## Search over biaxial strain in the (0001) plane for a target density of FeNiPt (P3m1)

Goal: a density of 13.445 g/cm³ (tolerance 0.020 g/cm³) for FeNiPt (P3m1), by adjusting the biaxial strain in the (0001) plane. Method: PBEsol in VASP 6.6.1. Only the settings 0, +1, +2 and +3 % are open to me for calculations.

Starting point: 0 %, result 13.613 g/cm³. The last value was too high. Because stretching a crystal usually lowers its density, I chose +2 % for the next run, and it gave 13.276 g/cm³. A straight line through the last two runs reaches the target at about +1.0 %. The nearest available setting is +1 %, which gave 13.442 g/cm³. The result lies within the tolerance of the target, so no further runs are needed.